**Looking for a crystal with a chosen product of resistivity and mean free path among crystals of space group P-6m2 that contain tin**

In this part I wanted to find out which of 11 crystals of space group P-6m2 that contain tin has a product of resistivity and mean free path of 8.769 ×10⁻¹⁶ Ω m², within 0.200 ×10⁻¹⁶ Ω m². I calculated the product of resistivity and mean free path for one candidate at a time with PBEsol in VASP. From earlier calculations, I already knew the volume per atom of each candidate. These values are listed here:

| candidate | volume per atom (Å³) |
|---|---|
| BaPtSn | 28.663 |
| Ni2SnBi | 17.714 |
| InCu2Sn | 18.152 |
| Cu5Sn | 13.900 |
| Cu2SnBi | 19.658 |
| Ag2AuSn | 18.780 |
| SrGeSn | 28.539 |
| Au2PdSn | 20.223 |
| In2Ni3Sn | 16.774 |
| Cu2SnSb | 18.649 |
| Au2SnBi | 23.936 |

Among crystals of space group P-6m2 that contain tin, a larger volume per atom mostly goes with a larger product of resistivity and mean free path, according to earlier results. This helped me decide which candidate to try.

I started with Cu2SnBi, which gave 9.543 ×10⁻¹⁶ Ω m².

Because the result was too high, I looked for a smaller volume per atom and chose InCu2Sn at 18.152 Å³. I got 9.384 ×10⁻¹⁶ Ω m².

This was too high, so I chose a crystal with a smaller volume per atom next: In2Ni3Sn, whose volume per atom is 16.774 Å³. It gave 12.621 ×10⁻¹⁶ Ω m².

For In2Ni3Sn, the value went in the wrong direction, which shows that the volume per atom alone does not decide the result. I kept on with the search. Because the result was too high, I looked for a smaller volume per atom and chose Cu5Sn at 13.900 Å³. I got 8.637 ×10⁻¹⁶ Ω m².

That meets the target of 8.769 ×10⁻¹⁶ Ω m² within the tolerance, so this is the crystal I wanted, found after four runs.